The band gap of NaF (rock salt) is to be brought to 11.78 eV, within 0.04 eV, by varying the pressure. Each run is a G0W0@PBE calculation in ABINIT. Relaxation of the structures was done first, with r2SCAN. The accessible settings are limited to 0, 3, 6 and 9 GPa.

The search starts at 0 GPa, which gives 10.91 eV.

Since the first run sat at one end of the range and came out too low, only the settings on the opposite side are left. 3 GPa is next and gives 11.27 eV.

Drawing a straight line through the last two results puts the target near 7.3 GPa. The run at 6 GPa, the nearest setting, gives 11.55 eV.

The last two runs give a linear estimate of about 8.5 GPa. At 9 GPa, the nearest available setting, the result is 11.78 eV.

This lies within the tolerance of the target, so no further run is needed. Total: four runs.